The search covers 14 crystals that contain fluorine. Volume per atom is calculated successively with PBE in VASP 6.6.1 until a value within 0.4 Å³ of 11.1 Å³ is found.

The following table lists the known mean atomic mass of each candidate.

| candidate | mean atomic mass (u) |
|---|---|
| HgPtSeF3 (P1) | 89 |
| NaYHf2F6 (Fm-3m) | 58 |
| KF (P2_1/c) | 29 |
| SiF2 (P4/nmm) | 22 |
| BiF2 (I4/mmm) | 82 |
| KAgF2 (R-3m) | 46 |
| MgF2 (rutile) | 21 |
| Sc2F3 (R-3c) | 29 |
| YGaF (P-6m2) | 59 |
| YTe2F (P4/mmm) | 91 |
| MnF2 (P4mm) | 31 |
| LaW3F (Pm-3m) | 142 |
| Zr3F2 (I4/mmm) | 62 |
| LaSc2F (P4/mmm) | 62 |

In earlier results for crystals that contain fluorine, mean atomic mass and volume per atom mostly rise together: a higher mean atomic mass means a larger volume per atom. This informs which candidate is tried.

Candidate 1: Zr3F2, result 17.8 Å³.

The value is too high. KF, whose mean atomic mass is lower at 29 u, is calculated next and gives 20.0 Å³.

KF does not follow the rule of thumb: its result lies further from the target. Mean atomic mass alone does not determine the outcome. Since the value is above the target, MgF2 is chosen for its lower mean atomic mass (21 u). Result: 11.2 Å³.

The result matches 11.1 Å³, so this crystal is the one sought. The search ends after three runs.